12 crystals of space group I4/mmm are candidates. Goal: maximum zone-centre phonon frequency without LO shift 235.92 cm⁻¹ within 30.00 cm⁻¹. The maximum zone-centre phonon frequency without LO shift of each is computed in turn with PBE in the unnamed plane-wave code.

Previously calculated bulk moduli of the candidates are as follows.

| candidate | bulk modulus (GPa) |
|---|---|
| TaNbAl2Pb4O12 | 171.81 |
| Na4LiF5 | 46.79 |
| SrCa2F6 | 72.58 |
| Cs2RbI3 | 8.53 |
| Be12Ni | 123.27 |
| Na4LiBr5 | 20.12 |
| YAlIn2N4 | 166.18 |
| Sc4AlN5 | 200.73 |
| YScPb | 59.75 |
| Cs2RbCl3 | 12.66 |
| Sc3In2N5 | 181.17 |
| Cs2RbBr3 | 10.69 |

Among crystals of space group I4/mmm, a higher bulk modulus mostly goes with a higher maximum zone-centre phonon frequency without LO shift, according to earlier results. The search uses this.

Starting with Na4LiF5, the calculation gives 460.92 cm⁻¹.

Too high. Next is Cs2RbI3, with the lower bulk modulus of 8.53 GPa, giving 63.65 cm⁻¹.

From a straight line through the last two points, the target corresponds to a bulk modulus of about 25.12 GPa. Na4LiBr5, at 20.12 GPa, comes nearest among those left and yields 228.32 cm⁻¹.

This crystal satisfies the search for 235.92 cm⁻¹. Total: three runs.